### A crystal with the wanted density among crystals of four elements

Which of 16 crystals of four elements has a density of 5.235 g/cm³, to within 0.200 g/cm³? I answer it with MACE-MPA-0+D3(BJ) in MACE 0.3.16, one candidate after another. I start from the known mean atomic mass of the candidates, listed here.

| candidate | mean atomic mass (u) |
|---|---|
| Ba2InSbO6 (P4/mmm) | 60.72 |
| MgHfAl2O6 (R32) | 35.28 |
| Si3Ge6SnPb2 (P31m) | 87.76 |
| HfGeSn2O8 (Imm2) | 51.38 |
| NaLaZr2O6 (P4/mmm) | 44.03 |
| Ba3HfTi2O9 (P-3m1) | 55.35 |
| AlGaIn2Se6 (P-6m2) | 80.02 |
| YBi2BrO4 (P4/mmm) | 81.35 |
| Mo4Te6SeS (Pm) | 105.04 |
| Zr2TiPb3O9 (P3m1) | 66.39 |
| KLaHf2O6 (P4/mmm) | 63.10 |
| ZrTiSn2S8 (P2) | 52.75 |
| La2CrFeO6 (R-3) | 48.17 |
| Al2GaBP4 (Pm) | 32.30 |
| KYSn2O6 (I-42m) | 46.14 |
| Ge2SnS4O2 (P1) | 47.13 |

For crystals of four elements, earlier results show the mean atomic mass and the density mostly rising together. I use this to pick the next candidate.

I start with AlGaIn2Se6, which gives 5.454 g/cm³. That is too high, so I take a crystal with a lower mean atomic mass next: Zr2TiPb3O9, whose mean atomic mass is 66.39 u. It gives 7.785 g/cm³. With Zr2TiPb3O9, the result gets worse instead of better, so the mean atomic mass does not settle everything. Since the result lies above the target, I pick Al2GaBP4, whose mean atomic mass is lower at 32.30 u. It gives 2.997 g/cm³. A linear estimate places the target at a mean atomic mass near 48.23 u. Among the remaining crystals, La2CrFeO6 with 48.17 u is closest. It gives 6.566 g/cm³. A straight line through the last two results puts the target at a mean atomic mass of about 42.25 u. Of the crystals left, NaLaZr2O6 comes nearest (44.03 u), and it gives 5.168 g/cm³. It falls within the tolerance, so this crystal is the one, found after five runs.